## Pressure required for a target volume per atom in YPtSb (half-Heusler)

The question here is at which pressure the volume per atom of YPtSb (half-Heusler) reaches 22.97 Å³, within 0.02 Å³. Calculations with PET-OMAD-S in UPET are used to answer it. Only the settings 0, 0.5, 1, 1.5 and 2 GPa can be used for the calculations.

At 1.5 GPa, the first calculation gives 22.91 Å³. The value so far is too low. Since pressure lowers the volume per atom, the next run moves to 0.5 GPa, which gives 23.12 Å³. Drawing a straight line through the last two results gives about 1.21 GPa for the target. The closest setting that can be run is 1 GPa. It gives 23.01 Å³. Since 1 GPa and 1.5 GPa are adjacent settings and their results enclose 22.97 Å³ without meeting the tolerance, no setting satisfies the search. The nearest result, 23.01 Å³, belongs to 1 GPa. Linear interpolation between the two results suggests about 1.20 GPa for 22.97 Å³.

The runs discussed so far are summarized below, in the sequence in which they were performed.

| pressure (GPa) | volume per atom (Å³) |
|---|---|
| 1.5 | 22.91 |
| 0.5 | 23.12 |
| 1 | 23.01 |